For Si2GeSn (P-4m2), the biaxial strain in the (001) plane is varied until the density comes to 4.152 g/cm³ within 0.007 g/cm³. Method: GFN1-xTB, program: tblite 0.8.0. Runs are possible only at the following settings: -2, -1, 0, +1 and +2 %.

The first run is made at 0 %. Result: 4.119 g/cm³.

Result so far: too low. It is known that stretching a crystal usually lowers its density. Accordingly, -2 % was run next and gave 4.188 g/cm³.

By a straight line through the two latest results, the target lies at about -1.0 %. The run at -1 %, nearest to it, gives 4.152 g/cm³.

The target of 4.152 g/cm³ is met at -1 % (4.152 g/cm³). Total: three runs.